This entry records a search for the biaxial strain in the (11-20) plane at which Rb5CuSe3 (P-62m) attains a volume per atom of 42.5 Å³ to within 0.1 Å³, using PET-OMat-S in UPET. Calculations for this entry are available only at 0, +1, +2 and +3 %.

A first calculation at +1 % returns 41.5 Å³.

The value so far is too low, and since stretching a crystal usually gives it more volume, the next setting to try is +2 %, which gives 42.0 Å³.

By a linear estimate from the last two runs, the target should lie near +3.0 %. Using the closest available setting, +3 %, gives 42.5 Å³.

This meets the target of 42.5 Å³ within the tolerance, and the search is complete.